Which strain along [11-20] under uniaxial stress gives Al3GaO6 (R3) a density of 4.652 g/cm³ within 0.004 g/cm³? Runs with PET-OMAD-S in UPET answer this. Runs are possible only at -2, -1, 0, +1 and +2 %.

First run at 0 % gives 4.630 g/cm³. Current value: too low. Because stretching a crystal usually lowers its density, the search moves to -1 % and obtains 4.652 g/cm³. That matches 4.652 g/cm³ within tolerance, and the search stops here, after two runs.